### Search over strain along [010] under uniaxial stress for a target transverse strain of AlGaInP3 (Cm)

Which strain along [010] under uniaxial stress gives AlGaInP3 (Cm) a transverse strain of 0.198 %, to within 0.030 %? This is determined by calculations with PBEsol in VASP. Calculations are limited to -1, -0.5, +0.5 and +1 %.

The search begins at +1 %, which gives -0.257 %. Value too low. The correction follows from the fact that a crystal that is stretched in one direction usually shrinks across it, so -0.5 % is run next and gives 0.128 %. A linear estimate from the last two runs puts the target near -0.77 %. The next run is at -1 %, the closest setting available, and gives 0.257 %. -1 % and -0.5 % are adjacent and their results straddle 0.198 %. Neither is close enough. -1 % gives the smaller deviation, with 0.257 %. On a straight line, 0.198 % would be reached at about -0.77 %.